Using the unnamed code with r2SCAN+rVV10, the workflow calculates the change in volume per atom of 14 rhodium-doped crystals one by one until it finds a value of −2.40 %, within 0.20 %. The table below lists the distance to the site's neighbours of each candidate, as known from earlier calculations.

```
candidate,crystal structure,defect,mean distance to neighbours (Å)
SiN2,Pa-3,"Rh-doped, cell of 48 atoms",1.993
SnS2,P6_3mc,"Rh-doped, cell of 24 atoms",2.389
GeSb2Te4,R3m,"Rh-doped, cell of 49 atoms",2.709
ZnTe,zinc blende,"Rh-doped, cell of 32 atoms",2.628
RuP2,Pnnm,"Rh-doped, cell of 24 atoms",2.378
GeSe,Pnma,"Rh-doped, cell of 32 atoms",2.529
GaN,wurtzite,"Rh-doped, cell of 36 atoms",2.058
FeNi3,Cu3Au type,"Rh-doped, cell of 32 atoms",2.508
SnS,Pnma,"Rh-doped, cell of 32 atoms",2.428
LiLa2FeO6,R-3,"Rh-doped, cell of 40 atoms",1.934
PbTe,rock salt,"Rh-doped, cell of 32 atoms",2.816
La2MgCoO6,R-3,"Rh-doped, cell of 40 atoms",1.958
TiO2,I4_1/amd,"Rh-doped, cell of 30 atoms",1.970
FeS2,Pnnm,"Rh-doped, cell of 24 atoms",2.331
```

Earlier results for rhodium-doped crystals indicate that a larger distance to the site's neighbours mostly goes with a smaller change in volume per atom, and the workflow uses this to choose among the candidates. The first candidate is Rh-doped ZnTe, whose change in volume per atom comes out as −0.12 %. This is too high, so the next candidate should have a larger distance to the site's neighbours. The choice is Rh-doped PbTe, whose distance to the site's neighbours is 2.816 Å, and it gives −2.30 %. The result matches the target of −2.40 % within the tolerance, so the search stops with this crystal.